Which of 10 films with (11-20) faces has an ionisation energy of 4.171 eV, within 0.090 eV? We calculate the ionisation energy one candidate at a time with HSE06@PBE in GPAW 26.7.0. The crystal structures used here had been relaxed beforehand with a different method, PBEsol. The candidates and their band gaps, known from earlier calculations, are listed below.

```
candidate        crystal structure    film  band gap (eV)
Al2CS(11-20)                  P3m1   5.2 Å          1.626
Zn2SeS(11-20)                  R3m   7.8 Å          3.275
LuYO3(11-20)                  P3m1   7.2 Å          4.335
Ag2IBr(11-20)                  R3m   4.5 Å          3.243
ZnHgSeS(11-20)                 R3m   8.1 Å          2.107
HfSiC2(11-20)                  R3m   6.6 Å          1.624
NaAgBrCl(11-20)                R3m   6.1 Å          3.870
Mg3TeSeS(11-20)               P3m1   8.5 Å          3.123
K4TeSe(11-20)                 R-3m  11.1 Å          2.508
Cs2PtC2(11-20)               P-3m1   8.4 Å          1.468
```

Among films with (11-20) faces, a larger band gap has mostly gone with a higher ionisation energy in earlier results, which helped direct the search.

Starting with Al2CS(11-20), the calculated ionisation energy is 5.041 eV. Since the result lies above the target, we turn to a crystal with a smaller band gap, namely Cs2PtC2(11-20) (1.468 eV), which yields 2.872 eV. The value falls short of the target, so the next candidate has a larger band gap. This is HfSiC2(11-20), with 1.624 eV, and it gives 4.201 eV. This is the crystal that was sought, and the search ends here.